The target is a defect formation energy of 1.33 eV, with a tolerance of 0.10 eV. There are 10 sodium vacancies to choose from. We calculate them one at a time, with PBE in GPAW 26.7.0.

For each candidate, the outward shift of the neighbours has been calculated before. These values are collected below.

| candidate | crystal structure | defect | mean outward shift of neighbours (Å) |
|---|---|---|---|
| NaCuSe | Cmme | Na vacancy, +0.8% biaxial strain in the (110) plane, cell of 23 atoms | 0.0 |
| NaAgCl2 | P2/m | Na vacancy (site 2 of 2), cell of 23 atoms | 0.1 |
| NaAlGe | P4/nmm | Na vacancy, cell of 23 atoms | -0.1 |
| Na5AgF6 | P2/m | Na vacancy (site 3 of 3), cell of 23 atoms | 0.1 |
| Na2SeO4 | Fddd | Na vacancy, cell of 27 atoms | 0.1 |
| NaAlO2 | R-3m | Na vacancy, +1.2% biaxial strain in the (0001) plane, cell of 27 atoms | 0.0 |
| NaScO2 | R-3m | Na vacancy, cell of 27 atoms | 0.1 |
| NaBr | R-3m | Na vacancy, +1.5% biaxial strain in the (111) plane, cell of 31 atoms | 0.1 |
| Na2Al2SiGe | P4mm | Na vacancy (next to 4 Al, 1 Ge, 4 Na and 4 Si), cell of 23 atoms | -0.1 |
| NaBiBr2F2 | P4mm | Na vacancy, +2% biaxial strain in the (001) plane, cell of 23 atoms | 0.1 |

Earlier results for sodium vacancies show a trend. Those with a larger outward shift of the neighbours mostly have a higher defect formation energy. We use this to guide our choice.

First we calculate the Na vacancy in NaScO2. The result is 3.79 eV. The value lies above the target. The next candidate should have a smaller outward shift of the neighbours. The Na vacancy in NaCuSe has 0.0 Å, and it gives 1.29 eV. This crystal fits. The search is over.